# Setting the volume per atom of La2ScAlO6 (P4/mmm) by way of the pressure

The aim is to find the pressure at which La2ScAlO6 (P4/mmm) has a volume per atom of 11.72 Å³, to within 0.02 Å³. The runs use PBEsol in Quantum ESPRESSO. The available settings are 0, 1.5, 3 and 6 GPa, and no others.

The search begins at 0 GPa, with a result of 11.92 Å³. The value so far is too high. Since pressure lowers the volume per atom, the next setting to try is 3 GPa. It gives 11.73 Å³. Close enough to the target of 11.72 Å³. The search ends after two runs.